The goal is a density of 7.03 g/cm³, within 0.01 g/cm³, for CeO2 (fluorite). The setting to adjust is the strain along [110] under uniaxial stress, and each run uses PBE+D3(BJ) in CP2K 2026.2. Keep in mind that calculations are possible at -2, -1, 0, +1 and +2 % only.

At 0 %, the first run gives 7.08 g/cm³. So far the result is too high, and it is known that stretching a crystal usually lowers its density. The search therefore continues with +2 % and obtains 7.03 g/cm³. Since this is within the tolerance, no further runs are needed. In total the search took two runs.